## A target basal-plane Drude plasma energy among crystals that contain aluminium

Which of 10 crystals that contain aluminium has a basal-plane Drude plasma energy of 5.1 eV, within 0.2 eV, is determined by calculating the basal-plane Drude plasma energy for one candidate at a time with PBEsol in VASP.

Values of Fermi velocity from earlier calculations are available for all candidates. They are given below.

| candidate | mean Fermi velocity (×10⁵ m/s) |
|---|---|
| VAl2 (P6/mmm) | 2.405 |
| AlCuAg2 (P3m1) | 8.631 |
| Nb2AlC (R-3m) | 4.154 |
| AlWCN (P3m1) | 4.007 |
| TiAlIr (I4mm) | 2.373 |
| AlCu3 (P-6m2) | 8.619 |
| Al3Ni (I4/mmm) | 6.821 |
| VAlC2 (R-3m) | 5.249 |
| AlRe2 (I4/mmm) | 4.881 |
| Al2NiCu (P3m1) | 5.498 |

A trend is known from earlier results for crystals that contain aluminium: a higher Fermi velocity mostly goes with a higher basal-plane Drude plasma energy. It is applied here to guide the choice.

For Nb2AlC, the first candidate, a basal-plane Drude plasma energy of 4.5 eV is obtained.

A higher Fermi velocity is sought because the last value is too low. The candidate VAlC2 (5.249 ×10⁵ m/s) is taken and gives 5.0 eV.

This crystal is therefore the one sought, and the search ends after two runs.